The goal is a minimum direct gap of 2.22 eV for Yb2Ti2O7 (Fd-3m), within 0.03 eV. We change the biaxial strain in the (001) plane and calculate the minimum direct gap with PBEsol, using VASP. You can run the calculation at 0, +1.5, +3 and +4.5 %, but at no other setting.

We start at +1.5 %. The result is 2.43 eV. This is too high. One run does not show which way to go. So we make a second run at +4.5 %. It gives 2.05 eV. A straight line through the last two runs reaches the target at about +3.2 %. The nearest available setting is +3 %. It gives 2.24 eV. The result is within the tolerance. The search is done.

For reference, the table below lists the runs in the order in which they were carried out.

| strain (%) | minimum direct gap (eV) |
|---|---|
| 1.5 | 2.43 |
| 4.5 | 2.05 |
| 3 | 2.24 |